In this example we want to find the pressure at which the lattice parameter a of Cu2AgSn (F-43m) comes to 6.2524 Å, within 0.0100 Å. We answer this with calculations using PET-OMat-S in UPET 0.3.1. Only 0, 4, 8 and 16 GPa are available as settings for the runs, and any answer must be chosen from among them.

Our first calculation, at 0 GPa, yields 6.3984 Å. Because the current value is too high, we need to push it the other way. Here a basic physical fact helps: pressure usually shortens the lattice parameters. Following it, we choose 8 GPa and obtain 6.2500 Å. The result lies within the tolerance, which means the search is finished. Reaching 6.2524 Å took two runs. By interpolating between our results, we find that exactly 6.2524 Å corresponds to about 7.87 GPa.